We determine the biaxial strain in the (001) plane at which the mean nearest-neighbour distance of ZrIr3 (Cu3Au type) reaches 2.7816 Å, within 0.0001 Å, using PBEsol calculations in the unnamed plane-wave code. Calculations are available only at -1.5, 0, +1.5 and +3 %.

The first run, at 0 %, gives 2.7813 Å. The value so far is too low. Since stretching a crystal usually moves its atoms apart, the next run used +1.5 %, which gave 2.7816 Å. The result meets the target of 2.7816 Å within the tolerance, ending the search after two runs.